To identify a crystal with a Young's modulus of 82.0 GPa (tolerance 8.0 GPa) among 10 crystals that contain aluminium, PET-OMat-S calculations were run in UPET for one candidate at a time.

The table below gives the formation energy for each candidate, as obtained in previous calculations.

| candidate | structure | formation energy (eV/atom) |
|---|---|---|
| Al4Ga2Sb3AsP2 | Pm | -0.2617 |
| AlIn4Sb5 | Cm | -0.1137 |
| ZrTaAlC | P-3m1 | -0.6119 |
| Al2B3Sb5 | R3m | 0.3358 |
| AlGa2In2P5 | Cm | -0.3728 |
| AlAgSeS | Cc | -0.6949 |
| AlCu2Ag | P-3m1 | -0.0178 |
| CeAl3NiPd | P6_3/mmc | -0.6950 |
| Mn2Al2GaSi | P4mm | -0.2510 |
| AlIr | CsCl type | -0.9545 |

Among crystals that contain aluminium, earlier results showed that the Young's modulus was mostly lower where the formation energy was higher, and candidates were chosen accordingly.

A first calculation for CeAl3NiPd yielded a Young's modulus of 160.4 GPa. The value was above the target. A crystal with a higher formation energy, Al4Ga2Sb3AsP2 at -0.2617 eV/atom, was calculated next and yielded 83.4 GPa. With this result, the crystal that was looked for had been found.